## Finding the biaxial strain in its plane that gives HfPt3Se8 (single layer) a desired mean nearest-neighbour distance

Here the question is at which biaxial strain in its plane the mean nearest-neighbour distance of HfPt3Se8 (single layer) comes to 2.525 Å (within 0.001 Å). Calculations with PBEsol in GPAW 26.7.0 provide the answer. Runs are available at 0, +0.8, +1.6 and +2.4 % and at no other settings.

Beginning at 0 %, we find 2.518 Å. The value so far is too low. Since stretching a crystal usually moves its atoms apart, the next run moved to +0.8 %, which gave 2.522 Å. Following a straight line through the two most recent runs, we expect the target around +1.40 %. At +1.6 %, the nearest available setting, we obtain 2.525 Å. This is close enough to 2.525 Å to satisfy the tolerance, and the search stops at this point.